For CrC (WC type), we seek the thickness of a film with (11-20) faces at which the surface energy equals 2.873 J/m² within 0.010 J/m², using MACE-MPA-0 calculations in MACE 0.3.16. For reference, the available settings are 4, 5.3, 6.7 and 8 Å, and no others.

A first run is made at 8 Å. The result is 2.829 J/m².

Since the first run already used the outermost setting and fell short, only one side of the range is left to try. With 5.3 Å, the value comes out at 2.970 J/m².

The results at 5.3 Å and 8 Å fall on either side of the target. A run at 6.7 Å, in between, gives 2.876 J/m².

That is close enough to the target of 2.873 J/m², and the search stops here.

Below, the runs described in this text are set out in the order they were done.

\begin{tabular}{lr}
\hline
thickness (Å) & surface energy (J/m²) \\
\hline
8 & 2.829 \\
5.3 & 2.970 \\
6.7 & 2.876 \\
\hline
\end{tabular}